### Searching over the biaxial strain in the (001) plane for a target volume per atom in LaNi2As2 (P4/nmm)

The task is to find the biaxial strain in the (001) plane at which LaNi2As2 (P4/nmm) has a volume per atom of 17.23 Å³, within 0.03 Å³. The calculations are carried out with PET-OMat-S in UPET. Calculations are possible at -3.6, -2.4, -1.2 and 0 %, but not at any setting in between.

The first run, at -3.6 %, gives 16.67 Å³. At this stage the value is too low. We know that stretching a crystal usually gives it more volume, so we move to -1.2 % and obtain 17.04 Å³. From a straight line through the two most recent points, the target lies near 0.0 %. At 0 %, the nearest available setting, the result is 17.23 Å³. That is within the tolerance, so the search finishes after three runs.